Setting the minimum direct gap of KLiSe (P4/nmm) by biaxial strain in the (110) plane

For KLiSe (P4/nmm), I searched for the biaxial strain in the (110) plane that gives a minimum direct gap of 4.476 eV, within 0.009 eV. The runs used mBJ in VASP. I took structures that had already been relaxed with PBEsol. I can only run it at -0.75, 0, +0.75 and +1.5 %.

Starting at 0 %, I got 4.538 eV.

The value is above the target. With a single run the direction is unclear, so I tried +1.5 %. That gives 4.410 eV.

The linear estimate from the last two runs is about +0.73 %. I used +0.75 %, the closest setting, and got 4.474 eV.

This one is within the tolerance. The search is finished.